Target: a volume per atom of 27.819 Å³ for Sb2Se3 (Pnma), within 0.020 Å³. Variable: strain along [001] under uniaxial stress. Method: r2SCAN+D3(BJ) in the unnamed code. Runs are available only at -2, -1, 0, +1 and +2 %.

First run, at 0 %: 27.712 Å³.
The value is too low. Since stretching a crystal usually gives it more volume, the next setting is +1 %, which gives 27.831 Å³.
The target was 27.819 Å³. This result is within tolerance, and the search stops here.